We sought the biaxial strain in the (001) plane at which the elastic constant C33 of GaB2PN2 (I-4m2) reaches 387.50 GPa within 4.00 GPa, using PBEsol calculations in Quantum ESPRESSO. Calculations are available only at the following settings: 0, +1.2, +2.4 and +3.6 %.

The search started at 0 % with a result of 415.09 GPa.

Since the initial calculation was performed at the extreme setting and already exceeded the target, the search could continue in one direction only. The setting +1.2 % was examined next and yielded 388.94 GPa. With the target of 387.50 GPa reproduced within the tolerance, the search is complete.